# Screening crystals that contain indium by band gap

The question is which of 14 crystals that contain indium reaches a band gap of 0.59 eV, within 0.10 eV. I compute the candidates one by one with rSCAN in VASP 6.6.1. The calculations start from structures previously relaxed with PBEsol.

For all candidates, the mean atomic mass is known in advance:

| candidate | structure | mean atomic mass (u) |
|---|---|---|
| In4AuPd3 | P3m1 | 121.9 |
| Sc2AlInO6 | P-6m2 | 32.8 |
| ScInN2 | P4/mmm | 46.9 |
| ScAlInN3 | I4mm | 38.1 |
| AlIn2Sb2P | I-4m2 | 88.5 |
| Al2InN3 | P3m1 | 35.1 |
| ScGa3In2N6 | Cm | 47.3 |
| AlIn5Sb6 | Cm | 111.0 |
| InTlTe2 | I4/mcm | 143.6 |
| AlIn3N4 | P3m1 | 53.4 |
| GaInAg6 | P4/mmm | 104.0 |
| GdInPt4 | F-43m | 175.4 |
| AlIn3O6 | R3 | 46.7 |
| VInO3 | R-3 | 42.8 |

My choice was guided by earlier results for crystals that contain indium. In these, a higher mean atomic mass mostly comes with a smaller band gap.

Starting with InTlTe2, I obtain a band gap of 0.45 eV.

That is too low, so I take a crystal with a lower mean atomic mass next: In4AuPd3, with 121.9 u. It gives 0.00 eV.

The result for In4AuPd3 moved away from the target, against the rule of thumb, so the mean atomic mass is not all that counts. I continue the search. Since the value is below the target, I choose AlIn2Sb2P, whose mean atomic mass is lower at 88.5 u. Its result is 0.63 eV.

This is the crystal I was looking for.